This search goes through 9 crystals of two elements to find one with a density of 2.6 g/cm³, within 0.3 g/cm³. Candidates are calculated one by one with PBEsol+D4, using VASP.

The table below lists the mean atomic mass of each candidate, which is already known.

```
candidate,structure,mean atomic mass (u)
BN,P6_3/mmc,12
CdS,wurtzite,72
GaN,wurtzite,42
WC,rock salt,98
GaP,zinc blende,50
SnTe3,Fm-3m,125
ScRu3,Cu3Au type,87
CdS,rock salt,72
ScSi2,P6/mmm,34
```

For crystals of two elements, earlier results give a useful rule: when the mean atomic mass is higher, the density is mostly higher too. The choice below follows this rule.

The first calculation is for GaP and gives 4.2 g/cm³. The value exceeds the target, so a crystal with a lower mean atomic mass comes next. For ScSi2, with 34 u, the result is 3.5 g/cm³. Linear estimate: a mean atomic mass of about 13 u. Nearest candidate left: BN, with 12 u. Result: 2.4 g/cm³. No further crystals need to be checked, because this result is within the tolerance. This crystal is the one that was looked for.